**Zr2Hf5C7 (C2/m): the biaxial strain in the (100) plane required for a given mean nearest-neighbour distance**

Calculations with PBEsol in VASP were used to find the biaxial strain in the (100) plane at which Zr2Hf5C7 (C2/m) has a mean nearest-neighbour distance of 2.280 Å, within 0.004 Å. The answer has to be looked for among -3, -2, -1 and 0 %, since runs are possible at these settings only.

At 0 %, the first run gave 2.303 Å. It is known that stretching a crystal usually moves its atoms apart. With the current value too high, the search was therefore moved to -2 %, where 2.270 Å was found. By a linear estimate through the last two runs, about -1.4 % would be needed. At -1 %, the nearest setting available, 2.288 Å was obtained. No setting was found that meets the tolerance. The target of 2.280 Å lies between the results for the neighbouring settings -2 % and -1 %, but neither is close enough. The closest is -1 %, with 2.288 Å. A straight line between the two results reaches the target at about -1.4 %.